The search covers 13 crystals of three elements. Sought: an effective electron mass of 0.8 mₑ within 0.1 mₑ, calculated with vdW-DF-cx in SIESTA, one candidate per run. All structures had been relaxed with r2SCAN prior to the calculations. Candidates and their band gap from prior calculations:

| candidate | structure | band gap (eV) |
|---|---|---|
| NaSbO2 | C2/c | 1.367 |
| MgGe3O7 | C2 | 2.765 |
| GaInP2 | P3m1 | 0.653 |
| ScInN2 | Cm | 1.421 |
| Cd5HgTe6 | P31m | 0.467 |
| YAlO3 | Imma | 4.319 |
| MgSnO3 | R32 | 2.310 |
| Ge3SnO7 | C2 | 1.413 |
| SnSiO4 | P2 | 2.740 |
| Al2Cl3F3 | Fmmm | 2.107 |
| LaAlO3 | Imma | 3.675 |
| ZnGe3O7 | C2 | 2.308 |
| MgZn5O6 | C222 | 1.220 |

For crystals of three elements, band gap and effective electron mass have mostly risen together in earlier results: a larger band gap, a larger effective electron mass. Candidates are picked accordingly.

Run 1: Al2Cl3F3. Result 0.4 mₑ. Since the value is below the target, LaAlO3 follows, with its larger band gap of 3.675 eV. It gives 0.6 mₑ. Being below the target, this result points to a crystal with a larger band gap. YAlO3, whose band gap is 4.319 eV, gives 0.8 mₑ. This crystal meets the target within tolerance, found after three runs. End of search.